The aim is to find, among 12 crystals that contain aluminium, one with a minimum direct gap of 1.6 eV, give or take 0.1 eV. Candidates are calculated one by one with AM05 in Quantum ESPRESSO. Each candidate's volume per atom is available from earlier work, summarised here:

| candidate | structure | volume per atom (Å³) |
|---|---|---|
| GaAlSb2 | P-4m2 | 28.958 |
| LaAlO3 | P3m1 | 13.242 |
| GaAlN2 | R3m | 10.959 |
| AlP | wurtzite | 20.524 |
| LiAlO2 | R-3m | 8.139 |
| GaAlN2 | P3m1 | 10.964 |
| TaAlO4 | I-4m2 | 11.561 |
| BaZrAl2O6 | P4/mmm | 10.516 |
| Al4As3P | P3m1 | 22.362 |
| Al2CO | I-42d | 11.278 |
| AlGaIn2O6 | P-6m2 | 11.272 |
| GaAlP2 | P3m1 | 20.336 |

Earlier results for crystals that contain aluminium show that those with a larger volume per atom mostly have a smaller minimum direct gap, which helps guide the choice.

1. The search opens with AlP, and the result is 2.3 eV.
2. Too high, so the next pick has a larger volume per atom. That is Al4As3P, at 22.362 Å³, and it comes out at 1.7 eV.

That is a match, which ends the search after two runs.